The search described below seeks the strain along [001] under uniaxial stress at which LiF (rock salt) has a minimum direct gap of 9.080 eV, within 0.005 eV, with every run done with WC in ABINIT 10.8.3. Each structure entered these calculations after a prior relaxation with PBEsol. Runs are available at 0, +0.5, +1 and +1.5 % and at no other settings, which means the setting in question can only be one of these.

At 0 %, the first value obtained is 9.114 eV. The first run sat at one end of the available settings, and its value came out too high. That left settings on one side only, so the search moved to +1 %, which gave 9.052 eV. A straight line through the last two runs reaches the target at about +0.55 %, so the nearest available setting, +0.5 %, is taken next and gives 9.083 eV. This lies within the tolerance, so the search ends here after three runs.